Which of 11 crystals that contain indium has an effective hole mass of 0.96 mₑ, within 0.03 mₑ? The effective hole mass is calculated with LDA in GPAW, one candidate at a time. The calculations start from structures that had been relaxed beforehand with r2SCAN.

The following table lists the band gap of each candidate, taken from earlier calculations.

| candidate | structure | band gap (eV) |
|---|---|---|
| Ga6In2SbAsP6 | P1 | 0.512 |
| In2CdSe4 | P-42m | 0.742 |
| AlInHgTe2S2 | C2 | 0.673 |
| Ga3InCd2S8 | C2 | 0.897 |
| ZnIn4CdS8 | F-43m | 0.876 |
| Al5InP6 | Cm | 1.349 |
| ScGa2InO6 | P-3m1 | 2.138 |
| Sc3Al2InN6 | C2 | 1.212 |
| LiMg2InS4 | I-42m | 2.480 |
| InAlN2 | Pca2_1 | 1.572 |
| Sc2GaInS6 | R3 | 1.513 |

Since earlier results for crystals that contain indium show a larger band gap mostly going with a larger effective hole mass, the band gap is used to guide the choice.

1. ScGa2InO6 is calculated first. Its effective hole mass is 2.06 mₑ.
2. This is too high, so a crystal with a smaller band gap is next: ZnIn4CdS8, whose band gap is 0.876 eV. It gives 0.94 mₑ.

This crystal is the one that was looked for, and the search ends after two runs.